The biaxial strain in the (001) plane is to be found at which TaAlPb2O6 (P4/mmm) has a minimum direct gap of 1.58 eV, within 0.01 eV. Calculations are done with PBEsol in Quantum ESPRESSO. The crystal structures had been relaxed with a different method, PBE, before these calculations. Runs are restricted to the settings -1, -0.5, 0, +0.5 and +1 %.

At −1 %, the first result is 1.62 eV. The result from the first run, made at one end of the settings, is too high. The search is thus confined to one side, and 0 % follows. The value obtained is 1.54 eV.

A straight line through the two latest results meets the target at about −0.50 %. The setting −0.5 % is taken as nearest and gives 1.58 eV. This is close enough to the target. The search was completed in three runs.